## Control of the longitudinal speed of sound of AlIr (CsCl type) through the pressure

Using PBE in Quantum ESPRESSO 7.5, we searched for the pressure at which AlIr (CsCl type) has a longitudinal speed of sound of 5.494 km/s, within 0.020 km/s. Only 0, 2.5, 5 and 10 GPa are available as settings for the runs.

At 0 GPa, the result is 5.130 km/s. The first run, at one end of the range of settings, gave a value below the target. All remaining settings lay on one side of it. We therefore ran 5 GPa next, which gave 5.322 km/s. The linear estimate is 9.5 GPa. The nearest setting we can use is 10 GPa. It gives 5.500 km/s. This lies within the tolerance, which ends the search after three runs.